Effect of biaxial strain in the (0001) plane on the strain normal to the plane of CrMo3N4 (P-6m2)

The aim is the biaxial strain in the (0001) plane giving CrMo3N4 (P-6m2) a strain normal to the plane of -0.41 %, within 0.08 %, found by PBEsol calculations in VASP 6.6.1. The runs are restricted to -1.6, -0.8, +0.8 and +1.6 %.

The search starts at +1.6 %, with -0.85 %. The value so far is too low. Since a crystal that is stretched in a plane usually gets thinner across it, the next run uses +0.8 %, which gives -0.42 %. The result matches the target of -0.41 % within the tolerance, so the search ends after two runs.